## Which of the crystals of space group P2_1/m has the wanted minimum direct gap

The task is to find which of 10 crystals of space group P2_1/m has a minimum direct gap of 2.41 eV, within 0.10 eV. The minimum direct gap is calculated for one candidate at a time with r2SCAN in VASP. We did not relax the structures with the same method: that step was done with rev-vdW-DF2. The table below lists the mean atomic mass of each candidate, which is already known.

| candidate | mean atomic mass (u) |
|---|---|
| PbSeO3 | 66.83 |
| ZrPtSe4 | 100.36 |
| SnPbO2 | 89.48 |
| GeSnSeS | 75.59 |
| WMoO6 | 46.97 |
| PtSnSe4 | 104.95 |
| Pb3SO6 | 74.97 |
| MoO3 | 35.99 |
| CdSnO2 | 65.78 |
| SrSnO2 | 59.58 |

For crystals of space group P2_1/m, earlier results suggest that the minimum direct gap is mostly smaller when the mean atomic mass is higher. The choice of candidates follows this trend. The search begins with ZrPtSe4, whose minimum direct gap is 0.65 eV. The result is below the target. We move to a crystal with a lower mean atomic mass, CdSnO2 at 65.78 u, and obtain 1.29 eV. That is too low, so the next candidate has a lower mean atomic mass: WMoO6, with 46.97 u. It gives 2.35 eV. That settles it after three runs: this crystal is the one we were looking for.